Pressure and the band gap of AlGa3O6 (Cm)

The task is to find the pressure that brings the band gap of AlGa3O6 (Cm) to 3.24 eV. A deviation of up to 0.02 eV is accepted. We use SCAN in VASP 6.6.1. All structures were first relaxed with PBE. The calculations here used those structures. The calculations can be done at 0, 2, 4 and 8 GPa only.

At 2 GPa, the first run yields 3.15 eV. The value is too low. A single run gives no direction, so we try 0 GPa. The result is 3.05 eV. A linear estimate from the last two runs points to about 3.8 GPa. We run the closest setting, 4 GPa, and get 3.25 eV. This matches the target within the tolerance, so the search ends after three runs.